At which biaxial strain in the (001) plane does the in-plane stress of Al2In3P5 (I-4m2) reach 1.507 GPa, within 0.200 GPa? Calculations with GFN1-xTB in tblite 0.8.0 answer this. Runs can only be done at -2, -1, +1 and +2 %. Nothing in between is available.

A first run at -1 % gives a value of -0.814 GPa.

The value so far is too low. Since more stretching needs more tensile stress, the next run moves to +2 %, which gives 1.486 GPa. That is close enough to the target of 1.507 GPa, so the search stops here after two runs.